## Finding the biaxial strain in the (001) plane that gives La2TeO2 (I4/mmm) a chosen mean nearest-neighbour distance

Using PET-OMAD-S in UPET 0.3.1, we search for the biaxial strain in the (001) plane at which the mean nearest-neighbour distance of La2TeO2 (I4/mmm) comes to 2.6330 Å, allowing a deviation of 0.0030 Å. The setting must come from the list 0, +1.5, +3 and +4.5 %, as these are the only values at which a run is possible.

We start the search at 0 %, which gives 2.6094 Å. So far the value is too low. Given that stretching a crystal usually moves its atoms apart, the search turns to +3 %, where the calculation yields 2.6431 Å.

The last two runs, joined by a straight line, point to roughly +2.1 %. We choose +1.5 %, the nearest available setting, and find 2.6261 Å. Between the neighbouring settings +1.5 % and +3 % the result passes the target of 2.6330 Å, but neither of them lands within the tolerance. The nearest result belongs to +1.5 % and equals 2.6261 Å. A straight line through both results meets the target at roughly +2.1 %.